# Search over strain along [11-20] under uniaxial stress for a target transverse strain in AlInS3 (P6_3/mmc)

This search fixes the strain along [11-20] under uniaxial stress for which AlInS3 (P6_3/mmc) reaches a transverse strain of -0.196 %, give or take 0.040 %. Calculations: SevenNet-l3i5, SevenNet. The only settings we can calculate are -1, -0.5, +0.5 and +1 %.

The run at +1 % gives -0.400 %.

The value so far is too low. Since a crystal that is stretched in one direction usually shrinks across it, the next run moves to -0.5 %, which gives 0.195 %.

From the last two runs a straight line gives roughly +0.49 %. We take +0.5 % as the nearest setting. Result: -0.199 %.

The value is close enough to -0.196 %, so the search closes after three runs.

Here are the runs from this entry, in the order they ran.

| strain (%) | transverse strain (%) |
|---|---|
| 1 | -0.400 |
| -0.5 | 0.195 |
| 0.5 | -0.199 |